Calculations with r2SCAN in VASP were used to find the strain along [001] under uniaxial stress giving GaInAsP (Pmm2) a phonon-limited electron mobility at 300 K of 4192 cm²/(V s), within 20 cm²/(V s). For the mobility, the bands were fitted to HSE06 in VASP, and the electron–phonon couplings come from a GGA in Quantum ESPRESSO. The set of settings was fixed in advance at -3.6, -2.4, -1.2 and 0 %, so runs could be made at these values only.

The search began at -3.6 %, which gave 3999 cm²/(V s).
With the first run already at the end of the available settings and its result too low, only one side was left to search. The run at -1.2 % followed and gave 4184 cm²/(V s).
That met the target of 4192 cm²/(V s) within the tolerance, so the search stopped.